This page records a search among 9 crystals of space group Imm2 for a band gap of 4.3 eV (tolerance 0.1 eV). Each candidate was calculated individually with PBE0 as implemented in VASP. The geometries were taken from an earlier relaxation performed with PBE.

The mean atomic mass is available for all candidates and is tabulated here.

```
candidate      mean atomic mass (u)
Al3Ga2Sb4As                    78.2
BaSrTi2O6                      41.7
ZrHfTi2Pb4O12                  69.3
Al3In2Sb4As                    87.3
YScInN3                        48.5
RbK3Te4Se                      88.0
BaTiSnPbO6                     60.7
In5AsP4                        77.3
AlIn4Sb5                      109.5
```

In earlier results for crystals of space group Imm2, crystals with a higher mean atomic mass have mostly shown a smaller band gap. This observation is used to choose among the candidates.

The value obtained for Al3Ga2Sb4As, the starting candidate, is 1.6 eV. As the result falls short of the target, the search moves to a lower mean atomic mass. The next candidate, YScInN3 (48.5 u), yields 3.0 eV. To raise the result, a candidate with a lower mean atomic mass is needed. BaSrTi2O6, at 41.7 u, gives 4.3 eV. The result falls within the tolerance, so this crystal is the one that was looked for, and the search ends after three runs.